Finding the pressure that gives ZrMoN2 (P-6m2) the volume per atom we want

We now use Quantum ESPRESSO and PBEsol to find out at what pressure the volume per atom of ZrMoN2 (P-6m2) comes to 10.354 Å³, allowing a tolerance of 0.020 Å³. Runs are possible at 0, 2.5, 5, 7.5 and 10 GPa, and at no other settings in between or beyond these.

Starting at 2.5 GPa, we obtain 10.597 Å³.

With the value currently too high, we can use the fact that pressure lowers the volume per atom. This points us to 7.5 GPa, which gives 10.435 Å³.

The last two runs define a straight line, which crosses the target near 10.0 GPa. The closest setting on offer is 10 GPa. It gives 10.360 Å³.

This is within the tolerance, so the search ends here.